## Finding the biaxial strain in the (0001) plane that gives SiC (wurtzite) a chosen minimum direct gap

For SiC (wurtzite), the biaxial strain in the (0001) plane is varied until the minimum direct gap reaches 3.78 eV within 0.01 eV, with each run calculated by PBEsol in VASP. At settings other than -1, -0.5, 0, +0.5 and +1 %, no runs could be done.

We start at 0 %, which gives 3.85 eV. This lies above the target. To find out which way to go, a second run is made at +1 %, and it gives 3.72 eV. The last two runs give a linear estimate of about +0.54 %. The nearest setting to this is +0.5 %, where the result is 3.78 eV. The result lies close enough to 3.78 eV to count as a match, and the search stopped here.